# Adjusting share of Al replaced by In to reach a chosen volume per atom in MgAl (R-3m)

This search looks for the share of Al replaced by In at which MgAl (R-3m) reaches a volume per atom of 19.11 Å³, within 0.20 Å³. I ran the calculations with PBEsol in VASP. In this setup, runs are possible only at 0, 25, 50, 75 and 100 %.

At 100 %, the first result was 22.94 Å³. Because the first result was too high at the extreme setting, only one side of the range is left to search. I took 50 % next and obtained 21.11 Å³.

The direction was right, the step too small. At 25 % I obtained 20.14 Å³. The last step went the right way but not far enough, so I ran 0 % next. It gave 19.12 Å³. The result lies within the tolerance of the target, so no further runs are needed.